# Screening crystals of space group Cm that contain sulfur for a given bulk modulus

This section searches 8 crystals of space group Cm that contain sulfur for one with a bulk modulus of 55.5 GPa within 1.0 GPa. Each candidate's bulk modulus is calculated in turn with SevenNet-l3i5+D3(BJ), using SevenNet 0.13.0.

Earlier calculations give the following values of formation energy for the candidates.

```
candidate      formation energy (eV/atom)
Al2GaIn3Se4S2                     -0.5837
AlInS3                            -0.8853
GaIn3Se3S                         -0.5243
Mg7HgSe2S6                        -1.2686
BiSb3Te4S2                        -0.2584
In6Te4SeS                         -0.3548
Zn8TeSeS6                         -0.7543
MgCd2HgS4                         -0.7568
```

In earlier work on crystals of space group Cm that contain sulfur, those with a higher formation energy were mostly found to have a lower bulk modulus. Candidates are picked with this in mind.

1. The first candidate is Al2GaIn3Se4S2, whose bulk modulus comes out at 26.9 GPa.
2. With the value below the target, a candidate with a lower formation energy is needed, and AlInS3 (-0.8853 eV/atom) gives 62.2 GPa.
3. A straight line through the two most recent results gives an estimated formation energy of -0.8281 eV/atom for the target. MgCd2HgS4, whose formation energy of -0.7568 eV/atom is the nearest available, gives 55.5 GPa.

The result is within tolerance of the target, which identifies this as the crystal sought.